**Searching crystals of two elements for a chosen mean nearest-neighbour distance**

We look for the crystal among 12 crystals of two elements whose mean nearest-neighbour distance is 2.978 Å, within 0.040 Å, and calculate the mean nearest-neighbour distance of one candidate at a time with r2SCAN0 in VASP.

The known mean atomic mass of the candidates is collected in the following table.

```
candidate             mean atomic mass (u)
Cu2Se (Pn-3m)                           69
BaO (rock salt)                         77
BeO (rock salt)                         13
GaP (zinc blende)                       50
AlN (zinc blende)                       20
Mg2Ge (antifluorite)                    40
PbS (rock salt)                        120
Cu2O (Pn-3m)                            48
Mg2Si (antifluorite)                    26
BeO (zinc blende)                       13
ScN (zinc blende)                       29
Cu2S (Pn-3m)                            53
```

The choice follows a trend from earlier results for crystals of two elements: those with a higher mean atomic mass mostly have a larger mean nearest-neighbour distance.

1. For the first candidate, Cu2Se, the calculation gives 2.252 Å.
2. The result falls short of the target. We turn to a crystal with a higher mean atomic mass, PbS with 120 u, and obtain 2.978 Å.

This matches the target of 2.978 Å, and the search stops after two runs.